Selecting a crystal with a target density from crystals that contain aluminium

Among 11 crystals that contain aluminium, the aim was to find one with a density of 5.3 g/cm³ within 0.2 g/cm³. The density was calculated for one candidate at a time with PBEsol in GPAW 26.7.0.

The following table gives the mean atomic mass of each candidate, which was available beforehand.

```
candidate          mean atomic mass (u)
AlGa2Sb2As (P3m1)                  80.8
Al3GaSbAs3 (Ima2)                  62.1
Al2Cu (P4/mmm)                     39.2
AlNiCuMo (P4mm)                    61.3
TaAlO4 (Cmmm)                      45.3
Sr5AlAg4 (P4/mmm)                  89.7
Al2In (P-3m1)                      56.3
AlH3 (R-3c)                         7.5
TiNbAlC (P6_3mc)                   44.9
TaAlCoRh (P4mm)                    92.4
Al4In2PN5 (P3m1)                   36.5
```

Earlier results for crystals that contain aluminium had shown a tendency for those with a higher mean atomic mass to have a higher density as well, and the search made use of this. The initial candidate, TaAlCoRh, gave a density of 11.4 g/cm³. The next candidate, Al4In2PN5, was chosen for its lower mean atomic mass of 36.5 u, because the previous value was too high. It gave 4.5 g/cm³. The straight line through the previous two results reached the target at a mean atomic mass of about 43.0 u. Among those left, TiNbAlC was nearest, at 44.9 u, and its result was 5.4 g/cm³. This value agreed with the target of 5.3 g/cm³ within the tolerance, and the crystal was taken as the one sought.